**Searching crystals of space group I-42m for a target minimum direct gap**

The aim is to find, among 12 crystals of space group I-42m, one whose minimum direct gap comes to 1.6 eV, within 0.1 eV. I ran PBE in CP2K for one candidate at a time.

From earlier calculations I already have the volume per atom of every candidate. They are listed here:

| candidate | volume per atom (Å³) |
|---|---|
| ZrHf2TiO8 | 11.1 |
| Rb3NbO8 | 18.0 |
| CaTi2PbO6 | 12.1 |
| KScHf2O6 | 12.7 |
| Zr3TiO8 | 11.4 |
| K3NbO8 | 16.1 |
| Li2ZnSnS4 | 21.8 |
| BaHf2PbO6 | 14.5 |
| Na3NbO8 | 13.2 |
| Cs3NbO8 | 20.5 |
| Ga4SbAs2P | 24.6 |
| ZrHf3O8 | 11.3 |

In my earlier results for crystals of space group I-42m, those with a larger volume per atom mostly have a smaller minimum direct gap. I used this to guide the choice, but only within crystals of space group I-42m. The search began with CaTi2PbO6, which gave a minimum direct gap of 1.8 eV. The value lies above the target, so I went on to KScHf2O6, whose volume per atom is larger (12.7 Å³). It gave 3.1 eV. KScHf2O6 did not follow the rule of thumb: its result moved away from the target. So the volume per atom is only part of the picture, and the search continued. Since the result was too high, the next candidate needed a larger volume per atom. I chose Rb3NbO8, with 18.0 Å³, and got 2.9 eV. Too high. I picked Ga4SbAs2P next, with a larger volume per atom of 24.6 Å³, and obtained 0.2 eV. The last two results place the target at a volume per atom of about 21.2 Å³ on a straight line. Nearest among the remaining crystals is Li2ZnSnS4 (21.8 Å³), which gave 1.7 eV. The value is close enough to 1.6 eV, so this crystal is the one I wanted, found after five runs.